The task is to find the strain along [111] under uniaxial stress at which Zr3Sn (Fm-3m) has a Fermi velocity of 2.212 ×10⁵ m/s. A deviation of 0.008 ×10⁵ m/s is allowed. Each run is a calculation with PBEsol, done in VASP. Calculations are available only at 0, +1.5, +3 and +4.5 %.

At 0 %, the first calculation gives 2.304 ×10⁵ m/s.

Step 2. The value from the first run is too high. That run used an end setting, so all remaining settings lie on one side of it. We take +3 % next. The result is 2.162 ×10⁵ m/s.

The last two runs define a straight line. On it, the target lies at roughly +1.9 %. The closest setting we can use is +1.5 %, which gives 2.208 ×10⁵ m/s.

The result lies within the tolerance. We are done after three runs.